## Which pressure gives Sn2SeS3 (Cm) the right mean nearest-neighbour distance

Here we're looking for the pressure that gives Sn2SeS3 (Cm) a mean nearest-neighbour distance of 2.6053 Å, within 0.0020 Å. The calculations are done with PBE+D3(BJ) in GPAW 26.7.0. The runs are limited to 0, 1.5, 3 and 6 GPa, with nothing in between.

First try: 1.5 GPa, which gives 2.5941 Å. The value so far is too low, and we know that pressure usually brings the atoms closer together. That points us to 0 GPa, which gives 2.6040 Å. So we're within the tolerance, and that ends the search.